This section determines the pressure at which the lattice parameter b of Y2TaN3O (Immm) equals 3.94 Å to within 0.01 Å, using PBEsol calculations in the unnamed code. Only the settings 0, 5, 10 and 15 GPa are accessible to the calculations.

The search begins at 0 GPa, where the value is 3.97 Å.
The current value is too high. It is known that pressure usually shortens the lattice parameters. The search therefore moves to 5 GPa, which yields 3.94 Å.
Since this is within the tolerance, the search terminates here, having required two runs.